We look for the pressure at which the band gap of MgSn5O6 (Pm) reaches 0.49 eV, within 0.03 eV, and answer this with r2SCAN+D3(BJ) calculations in GPAW. We restrict the search to 0, 2.5, 5 and 7.5 GPa, since the setup allows runs at these settings only.

The first result is 0.66 eV, at 5 GPa.

This is too high, and one run does not show which way to go, so we make a second run at 0 GPa. It gives 1.16 eV.

By a linear estimate, the target lies at about 6.7 GPa. The run at 7.5 GPa, the nearest available setting, gives 0.48 eV.

The value is close enough to 0.49 eV, so no further runs follow.